# Locating a target band gap within a set of crystals that contain magnesium

Among 10 crystals that contain magnesium, we searched for one with a band gap of 1.7 eV, within 0.1 eV, calculating one candidate at a time with GPAW 26.7.0 at the LDA level. Earlier calculations provide the formation energy for every candidate, as summarized below.

\begin{tabular}{lrr}
\hline
candidate & structure & formation energy (eV/atom) \\
\hline
MgHfB2O6 & R-3 & -3.158 \\
LiMg & CsCl type & -0.071 \\
MgCd2Te3 & P3m1 & -0.520 \\
MgZnCd2Te4 & I-4 & -0.486 \\
MgPbSe2 & P3m1 & -0.703 \\
Mg3Cd5S8 & Pm & -1.002 \\
MgTiB2O6 & R-3 & -3.011 \\
Mg3Cd4HgSe8 & Pm & -0.759 \\
Mg3SiTe & Pmmm & -0.166 \\
Mg3PbSe4 & P-43m & -0.942 \\
\hline
\end{tabular}

The choice among the candidates is guided by earlier results for crystals that contain magnesium, in which a higher formation energy mostly came with a smaller band gap.

The first candidate is MgHfB2O6, with a calculated band gap of 4.9 eV. The value lies above the target, and the next candidate, Mg3Cd4HgSe8, has a higher formation energy of −0.759 eV/atom. It yields 0.7 eV. A linear estimate from the last two results places the target near a formation energy of −1.330 eV/atom. The closest remaining candidate is Mg3Cd5S8, with −1.002 eV/atom. It gives 1.6 eV. As this value agrees with 1.7 eV within the tolerance, this is the crystal sought, and the search ends here.